For Si2GeSn3N8 (C2), the aim is an effective hole mass of 1.39 mₑ, within 0.01 mₑ, and the biaxial strain in the (001) plane needed for it is sought through calculations with PBEsol in Quantum ESPRESSO 7.5. Runs could be performed at -1.5, -0.75, 0, +0.75 and +1.5 % and at no other settings.

The search begins at -1.5 %, which gives 1.34 mₑ. With the first run placed at the extreme end of the range and its result too low, the search could only move in one direction. 0 % was therefore tried next, giving 1.46 mₑ.

By a linear estimate from the last two runs, the target lies at about -0.88 %. At -0.75 %, the nearest setting available, the value is 1.39 mₑ. Since this is within the tolerance of the target value, the search was complete after three runs.